Question: at which biaxial strain in the (0001) plane does the band gap of HfCdB2O6 (R-3) reach 3.78 eV, within 0.01 eV? Calculations with PBE in SIESTA 5.4.2 are used to answer it. The structures used here come from a prior relaxation with PBEsol. The available settings are restricted to 0, +0.8, +1.6 and +2.4 %.

A first calculation at 0 % gives 4.06 eV. Because the starting setting lies at the edge of the range and its result is too high, the remaining settings all lie on one side. Of these, +0.8 % is run next and yields 3.99 eV.

Continuing in the same direction, the next run is at +1.6 %. It gives 3.89 eV. By a linear estimate through the last two points, the target lies at about +2.48 %. The next run uses +2.4 % and yields 3.78 eV. With this result inside the tolerance of the target, the search is complete.